We want the pressure that brings the lattice parameter a of Y2GaInO6 (P-6m2) to 3.60 Å, give or take 0.01 Å. Calculations with revPBE, run in VASP 6.6.1, are used to find it. Worth bearing in mind that runs are limited to 0, 1.5, 3 and 6 GPa.

Starting at 3 GPa, the result is 3.62 Å.

Current result too high. Physically, pressure usually shortens the lattice parameters. That points towards 6 GPa, which returns 3.60 Å. Inside the tolerance, so no further runs are needed. Two runs in all.